## Searching crystals that contain lead for a wanted elastic constant C44

Here is the question. Which of these 15 crystals that contain lead has an elastic constant C44 of 43 GPa, within 1 GPa? We calculate the elastic constant C44 one candidate at a time, with PET-OMat-S in UPET 0.3.1.

Here is the mean nearest-neighbour distance of each candidate. We know these from earlier calculations.

\begin{tabular}{lr}
\hline
candidate & mean nearest-neighbour distance (Å) \\
\hline
PbO (rock salt) & 2.63 \\
Si3Ge5Pb3C (P3m1) & 2.43 \\
SiGeSn2Pb2 (P3m1) & 2.74 \\
Ag2Pb3 (P-3m1) & 3.07 \\
Mn2GaAg4Pb (R-3m) & 2.76 \\
Si3GePb2 (P-6m2) & 2.52 \\
SrPbP (P-6m2) & 3.07 \\
HfFe2PbO6 (R3) & 2.05 \\
RbPbBr3 (cubic perovskite) & 3.24 \\
Si2Pb (P3m1) & 2.53 \\
Ta6GaPb (Pm-3) & 2.69 \\
MgPbBi2 (P4/mmm) & 3.31 \\
MgPbS2 (P4/mmm) & 2.85 \\
GePb2C (P6\_3mc) & 2.46 \\
Pb2TeS (P4/mmm) & 3.16 \\
\hline
\end{tabular}

Here is a rule of thumb for crystals that contain lead. When the mean nearest-neighbour distance is larger, the elastic constant C44 is mostly lower. Earlier results support this, and we use it to choose.

Take MgPbBi2 first. It gives 9 GPa. The value is below the target. Next comes a crystal with a smaller mean nearest-neighbour distance: HfFe2PbO6, at 2.05 Å. Its result is 43 GPa. This is close enough to 43 GPa. So this crystal is the one we wanted.